**Screening crystals of three elements for a chosen volume per atom**

We are looking for a volume per atom of 15.665 Å³, within 0.900 Å³, among 12 crystals of three elements. The volume per atom is calculated for one crystal at a time, with r2SCAN in GPAW. The candidates and their known mean atomic mass are as follows.

```
candidate  structure  mean atomic mass (u)
NiIrSi4       P4/mmm                    61
Pd2SiGe       Pmc2_1                    78
Li2AgSn        F-43m                    60
VMoN2           P3m1                    44
Be4InAu3          R3                    93
Ti3Cu5Mo2       P3m1                    65
Sn2PbTe3       P-3m1                   138
MgSnBi2          R3m                   140
GePbO4          Cmmm                    57
VMoAs2          P3m1                    74
ZrNbRe2         C2/m                   139
TiAl2Ru3      P4/mmm                    68
```

This trend holds for crystals of three elements in earlier results: a higher mean atomic mass mostly comes with a larger volume per atom. It helps us decide which candidate to try. Starting with Sn2PbTe3, we get 32.978 Å³. Too high a result points to a lower mean atomic mass, and TiAl2Ru3, at 68 u, is calculated next, yielding 13.734 Å³. Drawing a straight line through the last two points, we expect the target near a mean atomic mass of 75 u. The closest candidate left is VMoAs2, at 74 u. Its result is 15.682 Å³. So this crystal is the one we were looking for.